### Search over pressure for a target volume per atom of LaYMgO4 (I4mm)

The aim is a volume per atom of 12.32 Å³ for LaYMgO4 (I4mm), within 0.02 Å³, and the pressure needed for it is determined by calculation (WC, Quantum ESPRESSO). Runs are possible at 0, 2, 4 and 6 GPa and at no other settings.

A first run was made at 0 GPa, giving 12.63 Å³. Because pressure lowers the volume per atom, a value that is too high indicates on which side the next setting should lie. The run is therefore made with 2 GPa. It gives 12.47 Å³. A linear estimate from the last two runs places the target near 3.9 GPa. The closest available setting is 4 GPa, where 12.32 Å³ was obtained. As the target is reached within the tolerance, the search is stopped. Three runs were made in all.

The runs reported so far are collected in the following table, in the order in which they were made.

```
pressure (GPa)  volume per atom (Å³)
0                              12.63
2                              12.47
4                              12.32
```